Goal: find the strain along the line at right angles to a shortest lattice vector under uniaxial stress at which the band gap of BNO2 (single layer) is 0.31 eV, give or take 0.01 eV. The calculations are done with rev-vdW-DF2 in CP2K. Only a fixed set of settings is available for runs, namely -1, -0.5, 0, +0.5 and +1 %.

The first result, at 0 %, is 0.37 eV.
The value is too high, but one run does not show the direction. We try -0.5 % next and get 0.34 eV.
A linear estimate from the last two runs gives about -1.00 %. The nearest setting we can use is -1 %, and it gives 0.32 eV.
With that, the result is inside the tolerance and no further runs are needed.